We look for the biaxial strain in the (010) plane at which CaZrO3 (Cm) has an effective electron mass of 1.26 mₑ. A result within 0.01 mₑ of this counts as a match. All runs use PBE in VASP. We cannot choose any setting we like here. The only ones we can run are -2.4, -1.6, -0.8 and 0 %.

As a starting point we choose 0 %, and the calculation gives 1.19 mₑ. A value that is too low at an extreme setting narrows the search a good deal: only the settings on one side are left. Following this, we move on to −0.8 %. The calculation gives 1.20 mₑ. The last step went the right way but not far enough, so the next run is at −2.4 %, further on. It gives 1.28 mₑ. Since the target is between what we found at −2.4 % and at −0.8 %, we next run at −1.6 %, which sits between these settings. The result is 1.26 mₑ. We have reached 1.26 mₑ within the tolerance, and the search ends here.